Ni3Pd3Si2Ge (P-6): determination of the pressure that yields a specified volume per atom

This section determines the pressure required for Ni3Pd3Si2Ge (P-6) to reach a volume per atom of 12.381 Å³ within 0.040 Å³. All runs were performed in Quantum ESPRESSO at the PBEsol level. The runs are restricted to the settings 0, 4, 8, 12 and 16 GPa.

The search was started at 0 GPa, where a value of 12.597 Å³ was obtained.

It is known that pressure lowers the volume per atom. Because the current value is too high, 4 GPa was chosen next, and it yielded 12.364 Å³. The required value of 12.381 Å³ is reproduced within the tolerance. No further settings were tried.